Which of these 9 crystals of space group Cm has a density of 8.77 g/cm³, within 0.20 g/cm³? Each candidate is calculated in turn, with PBE in GPAW 26.7.0. Candidates and their known mean atomic mass:

```
candidate,mean atomic mass (u)
Al3Cu4PtRu4,78
Zn5CdO6,45
Na2Pt4Se3S3,97
Si8GeSn6C,64
AlIn4AsP4,69
Ge7Sn,78
Si5GeSn4,69
Ta7WSi2C6,99
Rb2Sn4Br5Cl5,76
```

For crystals of space group Cm, a higher mean atomic mass mostly goes with a higher density. We use this to pick the next candidate.

First candidate: Rb2Sn4Br5Cl5, giving 3.79 g/cm³. The last result is too low. So a crystal with a higher mean atomic mass is next: Ta7WSi2C6, with 99 u. It gives 12.84 g/cm³. A straight line through the last two results puts the target at a mean atomic mass of about 89 u. Of the candidates left, Na2Pt4Se3S3 comes nearest, at 97 u. It gives 7.11 g/cm³. After three runs, no crystal was found. The wanted crystal should have a mean atomic mass from 97 u to 99 u. This follows from the results and from the rule that guided the search. None of the remaining candidates falls in that window. The nearest value came from Na2Pt4Se3S3: 7.11 g/cm³.